There are 12 films that contain molybdenum to choose from, and the target is a surface energy of 2.80 J/m², within 0.07 J/m². Each candidate gets its own MACE-MPA-0 calculation in MACE 0.3.16.

For every candidate, the mean nearest-neighbour distance is known from previous calculations:

```
candidate        crystal structure    film  mean nearest-neighbour distance (Å)
NbW2Mo3(010)                  Amm2   9.0 Å                                 2.71
TaMo5(010)                    Cmmm  20.2 Å                                 2.73
Ti3MoN2(010)                  Imm2   8.3 Å                                 2.01
NbW2Mo2(100)                  C2/m  13.1 Å                                 2.72
IrMo(11-20)                WC type   9.6 Å                                 2.62
MoAs(11-20)               P6_3/mmc   5.0 Å                                 2.49
WMoSi2C4(11-20)               P3m1   4.6 Å                                 1.89
W5Mo(010)                     Cmmm  20.2 Å                                 2.73
AlFeMo(100)                   I4mm   5.7 Å                                 2.48
MoP2(100)                     C2/m  14.9 Å                                 2.42
CrMoSiGe(001)                 P2_1   4.8 Å                                 2.39
TaMoC2(11-20)                P-6m2   8.9 Å                                 2.13
```

Guided by earlier results for films that contain molybdenum, the search relies on the finding that those with a larger mean nearest-neighbour distance mostly show a higher surface energy.

Starting with WMoSi2C4(11-20), the calculation gives 2.22 J/m².

Below the target, then. Next in line is TaMoC2(11-20), chosen for its larger mean nearest-neighbour distance of 2.13 Å, and it gives 2.83 J/m².

That matches the target of 2.80 J/m², so this crystal is the one sought.